At which biaxial strain in the (010) plane does the density of Ge2SeS (Pmn2_1) reach 4.854 g/cm³, give or take 0.006 g/cm³? Calculations with rev-vdW-DF2 in VASP can answer that. The choice is limited to the settings that can actually be calculated, namely -1.5, -1, -0.5 and 0 %.

The first run, at 0 %, gives 4.769 g/cm³.

Physics gives a clear hint here, since stretching a crystal usually lowers its density. As the value so far is too low, the next step is -0.5 %, which yields 4.814 g/cm³.

Drawing a straight line through the last two results puts the target near -0.94 %. We take -1 %, the closest setting on offer, and get 4.854 g/cm³.

This meets the target of 4.854 g/cm³ within the tolerance, so no further runs are needed. In all, the search took three runs.

The table below lists every run described above, in the order in which they were made.

```
strain (%)  density (g/cm³)
0                     4.769
-0.5                  4.814
-1                    4.854
```